For W4Se7S (P3m1), we look for the biaxial strain in the (0001) plane that gives a volume per atom of 20.3 Å³, to within 0.1 Å³. Each run is a PBE+D3(BJ) calculation in VASP. Only the settings -2.4, -1.2, 0, +1.2 and +2.4 % are open to calculation, and no values in between can be tried.

The search opens with a run at 0 %, which gives 19.5 Å³. So far the value is too low. Physics gives a clear hint here: stretching a crystal usually gives it more volume. Following that hint, we move to +2.4 % and obtain 20.3 Å³. This is within the tolerance, and the search ends here after two runs.